The biaxial strain in the (001) plane that gives Fe2Ni3Pt3 (Pmm2) a chosen volume per atom

The target is a volume per atom of 12.98 Å³ for Fe2Ni3Pt3 (Pmm2), within 0.02 Å³. The setting to vary is biaxial strain in the (001) plane. Each run uses PBEsol in Quantum ESPRESSO. The settings at which a calculation may be performed are restricted to 0, +0.8, +1.6 and +2.4 %.

The search begins at 0 %. There the value is 12.62 Å³. So far the result was too low. It is known that stretching a crystal usually gives it more volume. That pointed to +1.6 % as the next setting. The run gave 12.85 Å³. The last two runs give a straight line. That line hits the target at roughly +2.50 %. So the next run is at +2.4 %. It yields 12.98 Å³. The target is met within the tolerance. That ends the search after three runs.